Which of the gallium-doped crystals that contain carbon has the wanted change in volume per atom

Among 11 gallium-doped crystals that contain carbon, one is wanted with a change in volume per atom of 1.002 %, give or take 0.060 %. The change in volume per atom comes from PET-OMat-S calculations in UPET, run for one candidate at a time. For each candidate, the distance to the site's neighbours is known from earlier calculations:

| candidate | crystal structure | defect | mean distance to neighbours (Å) |
|---|---|---|---|
| Si3SnC4 | P-43m | Ga-doped, cell of 32 atoms | 2.0242 |
| HfSiC2 | P3m1 | Ga-doped, cell of 32 atoms | 2.1150 |
| SiC | P6_3mc | Ga-doped, cell of 32 atoms | 2.0050 |
| ZrHfAl4C5 | R3m | Ga-doped, cell of 33 atoms | 2.0594 |
| Si5PbC6 | Cm | Ga-doped, cell of 24 atoms | 2.0589 |
| Si3C | P-4m2 | Ga-doped, +1.2% biaxial strain in the (001) plane, cell of 32 atoms | 2.3404 |
| SnC3O8 | C2 | Ga-doped, cell of 24 atoms | 1.8888 |
| V2Si3C5 | P3m1 | Ga-doped, cell of 40 atoms | 2.0124 |
| Si5GeSnC5 | P3m1 | Ga-doped, cell of 36 atoms | 2.0911 |
| Si2Ge3C | P3m1 | Ga-doped, cell of 54 atoms | 2.3570 |
| Ge2SnC | R3m | Ga-doped, cell of 28 atoms | 2.4559 |

The choice here is guided by earlier results for gallium-doped crystals that contain carbon, where a larger distance to the site's neighbours has mostly come with a smaller change in volume per atom.

The search starts with Ga-doped Si3SnC4, which gives -1.561 %. Since the result is below the target, a crystal with a smaller distance to the site's neighbours comes next. Ga-doped SnC3O8, at 1.8888 Å, gives 9.255 %. Drawing a straight line through the two latest results, the target should lie near a distance to the site's neighbours of 1.9921 Å. The closest remaining candidate is Ga-doped SiC (2.0050 Å), which yields 1.384 %. A linear estimate from the last two results points to a distance to the site's neighbours of about 2.0106 Å. Ga-doped V2Si3C5, at 2.0124 Å, is the nearest of those left, and its result is 1.010 %. The result falls within the tolerance, so this crystal is the answer and no more candidates need checking.